At which biaxial strain in the (0001) plane does LuRe6Sn6 (P6/mmm) attain a density of 13.974 g/cm³, within a tolerance of 0.040 g/cm³? Calculations with PBEsol in VASP are used to answer this. The set of admissible settings is restricted to -2.4, -1.2, 0, +1.2 and +2.4 %.

The search begins at -1.2 %, where the result is 14.091 g/cm³. With the value too high, the relation that stretching a crystal usually lowers its density determines the side on which to continue. The run at 0 % returns 13.879 g/cm³. No available setting reproduces 13.974 g/cm³ within the tolerance. The neighbouring settings -1.2 % and 0 % bracket the target, and the better of them, 0 %, gives 13.879 g/cm³. A straight line through both results reaches the target at approximately -0.5 %.